To find the biaxial strain in the (0001) plane at which SnBi4Te7 (P-3m1) attains a band gap of 0.29 eV, within 0.01 eV, we performed a series of vdW-DF-C09 calculations with SIESTA 5.4.2. Prior to these calculations, the crystal structures were relaxed with rev-vdW-DF2. Since runs are possible only at 0, +1.2, +2.4 and +3.6 %, the answer is restricted to these values.

We began at +2.4 %, where the calculation yields 0.22 eV.

The result lies below the target. Because one run alone does not indicate the direction of change, we carried out a second calculation at +3.6 %, which yields 0.16 eV.

A straight line through the last two results reaches the target at about +1.0 %. The nearest available setting is +1.2 %, which gives 0.29 eV.

This value lies within the tolerance, so the search was complete after three runs.